Finding the right share of Ti replaced by Hf for the volume per atom of TiC (rock salt)

For TiC (rock salt), we want a volume per atom of 10.228 Å³ (within 0.100 Å³) and ask which share of Ti replaced by Hf gives it. Calculations with SevenNet-0 in SevenNet 0.13.0 were used to find out. The runs were limited to 0, 33.3, 66.7 and 100 %, so no other settings were available to us.

The first run, at 100 %, gives 12.571 Å³.

The value from the first run, at the extreme setting, was too high. With only one direction left to go, we moved on to 33.3 %. This run gave 11.069 Å³.

Since the last step helped but did not reach the target, we continued to 0 %, which gives 10.185 Å³.

This is close enough to 10.228 Å³, and we are done after three runs.

To hit 10.228 Å³ exactly, interpolation between the runs suggests a setting of about 1.6 %.